The question here is which pressure brings the minimum direct gap of CdS (wurtzite) to 2.323 eV within 0.010 eV, and we address it with HSE06@PBE in GPAW. The calculations start from structures that had already been relaxed with PBEsol. Because the runs could be performed only at 0, 1.5, 3, 4.5 and 6 GPa, the search for the wanted value is restricted to these settings.

The first run, at 3 GPa, gives 2.227 eV. The value is too low. Because one run cannot indicate the direction, a second one at 0 GPa is needed, and it gives 2.112 eV. Following a linear estimate of about 5.5 GPa from the last two runs, we take the closest available setting, 6 GPa, which gives 2.319 eV. The value is therefore acceptable, and the search concludes after three runs in total.